Target change in volume per atom within silicon-doped crystals that contain nitrogen

Which of 10 silicon-doped crystals that contain nitrogen has a change in volume per atom of 3.3 % within 0.3 %? Change in volume per atom is calculated one candidate at a time with MACE-MPA-0 in MACE. Earlier calculations give the distance to the site's neighbours of each candidate:

| candidate | crystal structure | defect | mean distance to neighbours (Å) |
|---|---|---|---|
| AlGa5P3N3 | P3m1 | Si-doped, cell of 36 atoms | 2.47 |
| Ga4PN3 | P-43m | Si-doped, cell of 32 atoms | 2.36 |
| B2PN | Cm | Si-doped, cell of 32 atoms | 1.97 |
| Sc3AlN4 | Pm-3m | Si-doped, cell of 32 atoms | 2.41 |
| AlGaPN | Pmm2 | Si-doped, cell of 32 atoms | 2.03 |
| AlB2N3 | I-4m2 | Si-doped, cell of 30 atoms | 1.75 |
| Al3Ga3As2N4 | Cm | Si-doped, cell of 24 atoms | 2.37 |
| InN | zinc blende | Si-doped, cell of 32 atoms | 1.81 |
| Y2ScAlN4 | R-3m | Si-doped, cell of 32 atoms | 2.50 |
| Sc3InN4 | P4/mmm | Si-doped, cell of 32 atoms | 2.07 |

The search is guided by earlier results for silicon-doped crystals that contain nitrogen: where the distance to the site's neighbours is larger, the change in volume per atom is mostly larger as well.

Si-doped Y2ScAlN4 first. Its change in volume per atom comes out as 8.5 %. Above the target, so a smaller distance to the site's neighbours is tried next. Si-doped Sc3InN4, at 2.07 Å, gives −2.5 %. Linear estimate: distance to the site's neighbours of about 2.30 Å. Closest remaining candidate Si-doped Ga4PN3 (2.36 Å) gives 3.2 %. Close enough to 3.3 %, so this is the crystal sought.